This section asks which pressure gives LuH2 (fluorite) a product of resistivity and mean free path of 13.55 ×10⁻¹⁶ Ω m², within 0.03 ×10⁻¹⁶ Ω m², and answers it with PBEsol calculations in the unnamed plane-wave code. Calculations can be done at 0, 2, 4 and 8 GPa and at no other setting.

The first run, at 0 GPa, gives 13.74 ×10⁻¹⁶ Ω m². A value that is too high at the outermost setting leaves a single direction open. The search therefore continues with 4 GPa and obtains 13.39 ×10⁻¹⁶ Ω m². The last two runs, joined by a straight line, point to about 2.2 GPa. At 2 GPa, the nearest setting available, the result is 13.56 ×10⁻¹⁶ Ω m². The result lies close enough to 13.55 ×10⁻¹⁶ Ω m², so the search stops after three runs.